To find which of 11 crystals that contain antimony reaches a density of 5.9 g/cm³ to within 0.1 g/cm³, candidates were calculated in turn using r2SCAN as implemented in the unnamed plane-wave code.

The mean atomic mass of each candidate is already known and is listed in the following table.

```
candidate    structure  mean atomic mass (u)
YSb          rock salt                 105.3
Ga4Sb3As         P-43m                  89.9
RhSb       zinc blende                 112.3
Ga3SbN2           P3m1                  59.8
BeSiSb2            R3m                  70.2
GaSb          P6_3/mmc                  95.7
Al3BSb4             Cm                  72.3
MoSb2           P6/mmm                 113.2
ZrSb2         fluorite                 111.6
Ge2Sb2Te5        P-3m1                 114.1
Ga3Sb2N           P3m1                  77.8
```

Earlier results for crystals that contain antimony show that those with a higher mean atomic mass mostly have a higher density, and this trend guided the choice. The initial candidate, ZrSb2, has a calculated density of 6.5 g/cm³. Since the value exceeds the target, the next candidate is YSb, whose mean atomic mass is lower at 105.3 u. Its result is 5.8 g/cm³. This crystal is therefore the one that was sought, and the search ended there.